The question here is which biaxial strain in its plane brings the film height of GaIn3Te4 (single layer) to 5.35 Å, within 0.01 Å. I ran PBE in GPAW 26.7.0 to find it. The available runs cover 0, +1.5, +3 and +4.5 % and nothing in between.

I start at 0 % and get 5.56 Å. My first run used a setting at one end of the available range, and the value came out too high. That left only the settings on one side. I ran +3 % next, and it gave 5.42 Å.

A linear estimate gives about +4.5 %. The nearest available setting is +4.5 %, and there the value is 5.35 Å. That is close enough, so no further runs were needed.